Pressure and the mean nearest-neighbour distance of LiCu2Si (Heusler): locating a target value

We want the mean nearest-neighbour distance of LiCu2Si (Heusler) to be 2.400 Å, within 0.005 Å. The question is which pressure gives this. Calculations with PET-OMAD-S in UPET answer it. Calculations are available only at 0, 5, 10, 15 and 20 GPa.

We start at 0 GPa. The result is 2.460 Å. We have a value that is too high. It is known that pressure usually brings the atoms closer together. This points to 5 GPa as the next setting. That run gives 2.426 Å. A straight line through the last two runs reaches the target at about 8.8 GPa. The nearest setting available is 10 GPa. It gives 2.397 Å. That is within the tolerance, and no further run is needed.